## Tuning the volume per atom of W4MoN5 (P-6m2) by biaxial strain in the (11-20) plane

The aim is to find the biaxial strain in the (11-20) plane that gives W4MoN5 (P-6m2) a volume per atom of 10.271 Å³, to within 0.009 Å³. Runs with PET-OMat-S in UPET settle the question. Runs are available only at the following settings: -1.5, -1, -0.5 and 0 %.

Starting at 0 %, the calculation gives 10.327 Å³. At this point the value is too high. We know that stretching a crystal usually gives it more volume. Following that, the next choice is -1 %, and the result is 10.207 Å³. A linear estimate from the last two runs points to about -0.47 %. The run is made at -0.5 %, the nearest available setting, and yields 10.267 Å³. That is within the tolerance, so the search ends here.